# Setting the mean nearest-neighbour distance of InP (zinc blende) by variation of biaxial strain in the (001) plane

For InP (zinc blende), the biaxial strain in the (001) plane is varied until the mean nearest-neighbour distance comes to 2.5530 Å within 0.0020 Å. Method: Vashishta, program: LAMMPS 22 Jul 2025. Calculations can be carried out at -1, 0, +1 and +2 % and at no other settings.

Run 1, at 0 %: 2.5411 Å. The value so far is too low. Since stretching a crystal usually moves its atoms apart, the next setting was taken on the side this indicates: +2 %, which gave 2.5563 Å. The runs at 0 % and +2 % lie on either side of the target, so +1 % is tried. 2.5486 Å is obtained. No setting meets the tolerance. The target of 2.5530 Å lies between the results for +1 % and +2 %, which are neighbouring settings, but neither result is close enough. The closest is +2 %, with 2.5563 Å. A straight line between the two results reaches the target at about +1.6 %.